Selecting from crystals that contain nickel by maximum instantaneous d-shell moment

Target: a maximum instantaneous d-shell moment of 1.12 μB, tolerance 0.10 μB, among 16 crystals that contain nickel. The calculations use PBEsol+DMFT in w2dynamics and treat one candidate at a time. The geometries are those relaxed beforehand with PBEsol. The DMFT results are for the paramagnetic state at 600 K.

Earlier calculations give the maximum lasting d-shell moment of each candidate:

| candidate | structure | max. lasting moment of a d shell (μB) |
|---|---|---|
| NdAl2Ni | Cmcm | 0.03 |
| MnNiSn | P6_3/mmc | 3.23 |
| CoNi7 | Fm-3m | 1.35 |
| CoNiPd4 | P4/nmm | 1.89 |
| MnAlNiAu | Pmmm | 3.27 |
| NiAg | P4/mmm | 0.44 |
| CrNiGe | P6_3/mmc | 2.34 |
| Fe3Ni2Pt | Pmma | 2.36 |
| Co2Ni | I4/mmm | 0.82 |
| Ni2Pt | CdI2 type | 0.42 |
| Fe2Ni5Pd | I4/mmm | 2.64 |
| NiCN2 | P6_3/mmc | 1.66 |
| Co5Ni4 | I4/mmm | 0.94 |
| Nd2NiO4 | I4/mmm | 1.80 |
| BaNiS3 | P6_3/mmc | 0.05 |
| Ni3Ag4Mo | R3m | 0.41 |

Among crystals that contain nickel, earlier results show that a larger maximum lasting d-shell moment mostly goes with a larger maximum instantaneous d-shell moment. This guides the choice. The search begins with NdAl2Ni, whose maximum instantaneous d-shell moment is 0.98 μB. That is too low, so the next candidate has a larger maximum lasting d-shell moment: Ni3Ag4Mo, at 0.41 μB. It gives 1.81 μB. The last two results, joined by a straight line, call for a maximum lasting d-shell moment near 0.09 μB. Among the candidates left, BaNiS3 at 0.05 μB comes nearest and gives 1.03 μB. The value falls within the tolerance, which makes this the crystal the search looks for.